The Young's modulus was to come to 124.11 GPa, within 8.00 GPa, for one of 12 crystals of the NiAs type. The candidates were calculated singly with PET-OMAD-S in UPET. The table below lists the mean nearest-neighbour distance of each candidate, taken from earlier calculations.

| candidate | mean nearest-neighbour distance (Å) |
|---|---|
| ScSe | 2.714 |
| PtSn | 2.730 |
| PtPb | 2.788 |
| PtBi | 2.807 |
| VAs | 2.474 |
| AlP | 2.514 |
| InAs | 2.848 |
| HfN | 2.248 |
| SrO | 2.551 |
| ScTe | 2.908 |
| CdAs | 2.816 |
| ZrSi | 2.727 |

Among crystals of the NiAs type, earlier results had shown that the Young's modulus was mostly lower where the mean nearest-neighbour distance was larger. The candidates were picked with this in mind.

For CdAs, the first candidate, the Young's modulus came out as 35.86 GPa.

The value was below the target. A smaller mean nearest-neighbour distance was needed, and ScSe, at 2.714 Å, gave 105.00 GPa.

Since the value fell short of the target, SrO, with its smaller mean nearest-neighbour distance of 2.551 Å, was taken next, giving 123.05 GPa.

Its result matched 124.11 GPa within the tolerance, which made it the crystal looked for.